The question is at which biaxial strain in the (0001) plane the band gap of ScGaBi2O6 (R-3) reaches 2.27 eV, within 0.01 eV. Calculations with LDA in CP2K 2026.2 answer it. Before these calculations, all structures were relaxed with PBEsol. Runs are possible only at the following settings: -3, -2, -1 and 0 %.

The search starts at 0 %. The result is 2.43 eV. Run 1 used the outermost setting. The value was above the target. Settings past this end do not exist. The search therefore continues inward with -2 %. This run gives 2.27 eV. This lies within the tolerance. The search ends after two runs.